Matching a required work function within sheets that contain oxygen

Candidates are taken from 9 sheets that contain oxygen and calculated one by one with CP2K 2026.2 at the PBE level, until one has a work function within 0.1 eV of 6.2 eV.

For each candidate, the mean nearest-neighbour distance from earlier calculations is listed below.

```
candidate  mean nearest-neighbour distance (Å)
NbMoO4                                  2.0535
NbVO4                                   1.9672
CdO                                     2.2472
NbW3O8                                  2.0315
NbWSO3                                  2.1028
TiClO                                   2.1540
Nb2CO2                                  2.1250
IrO2                                    2.0236
V2CO2                                   1.9784
```

Trend used for selection, valid for sheets that contain oxygen: a larger mean nearest-neighbour distance usually goes with a smaller work function, according to earlier results.

1. The first candidate is TiClO. Its work function is 5.3 eV.
2. The result falls short of the target. The next choice, NbMoO4, has a smaller mean nearest-neighbour distance of 2.0535 Å and gives 7.8 eV.
3. Fitting a straight line to the last two points gives a mean nearest-neighbour distance of about 2.1178 Å. Nb2CO2, at 2.1250 Å, is the nearest match left. It yields 5.9 eV.
4. Linear estimate from the last two results: mean nearest-neighbour distance ≈ 2.1137 Å. Nearest remaining candidate: NbWSO3 (2.1028 Å), result 6.6 eV.

No untried candidate has a mean nearest-neighbour distance in the interval from 2.1028 Å to 2.1250 Å, which is where the results so far and the search rule place the wanted crystal. The search therefore ended without finding it. The closest result was 5.9 eV, obtained for Nb2CO2.